Using SIESTA at the PBEsol level, I search for the share of P replaced by As that brings the effective electron mass of Mg3P2 (Pn-3m) to 0.092 mₑ, with a tolerance of 0.006 mₑ. For this question I was limited to 0, 25, 50, 75 and 100 %.

The initial run at 25 % gives a value of 0.272 mₑ.

The value lies above the target. With only one point I cannot tell the direction, so I try 75 % next and obtain 0.095 mₑ. This is close enough to 0.092 mₑ to meet the tolerance, and I stopped there.